Which of 11 crystals that contain rhodium has a density of states near the Fermi level of 0.502 states/eV per atom, within 0.030 states/eV per atom? The density of states near the Fermi level is calculated with PBE in CP2K 2026.2, one candidate at a time. The candidates and their known mean atomic masses are as follows.

```
candidate   structure  mean atomic mass (u)
YRh2Ge2        I4/mmm                    88
AuRhPb4          I422                   188
RhRu3            Pmmn                   102
LaRh2Ge2       I4/mmm                    98
Ta3Rh      Cu3Au type                   161
Al3NiRhIr        P4mm                    72
RhGe        CsCl type                    88
Rh3Ru        P6_3/mmc                   102
RhRu3      Cu3Au type                   102
Al3Rh      Cu3Au type                    46
RhBiSO2          P4mm                    75
```

Among crystals that contain rhodium, a higher mean atomic mass mostly goes with a higher density of states near the Fermi level, according to earlier results. The search uses this as a guide.

1. First comes RhGe, with a density of states near the Fermi level of 1.217 states/eV per atom.
2. The result is above the target. A crystal with a lower mean atomic mass is next, Al3Rh at 46 u, and it gives 0.319 states/eV per atom.
3. By a linear estimate from the last two results, the target lies near a mean atomic mass of 55 u. The closest candidate left is Al3NiRhIr (72 u). It gives 0.442 states/eV per atom.
4. That is too low, so the next candidate has a higher mean atomic mass: RhBiSO2, with 75 u. It gives 0.493 states/eV per atom.

The result meets the target value 0.502 states/eV per atom. This crystal is the one sought, found after four runs.